## Crystals of space group Cm: locating a crystal by its shear modulus

Which of these 10 crystals of space group Cm reaches a shear modulus of 20 GPa, to within 2 GPa? Candidates were calculated one by one, PBE in the unnamed code. The mean nearest-neighbour distance of each candidate is known from earlier calculations:

| candidate | mean nearest-neighbour distance (Å) |
|---|---|
| Sc2Sn2Te5 | 2.938 |
| Si2Ge3Sn | 2.458 |
| GaInN2 | 2.023 |
| AlIn2N3 | 2.017 |
| Si5Sn2C | 2.204 |
| SiGe2Sn | 2.483 |
| Zn3HgTe2SeS | 2.515 |
| MnZnS2 | 2.349 |
| Ga4In2As3P3 | 2.451 |
| ScAl2GaIn2N6 | 1.985 |

Previous results for crystals of space group Cm say that a larger mean nearest-neighbour distance mostly means a lower shear modulus, at least within this group. The search relies on that.

Starting with Ga4In2As3P3, the shear modulus comes out as 38 GPa. The result is too high. Zn3HgTe2SeS, whose mean nearest-neighbour distance is 2.515 Å and so larger, gives 21 GPa. This crystal meets the target within the tolerance. Total: two runs.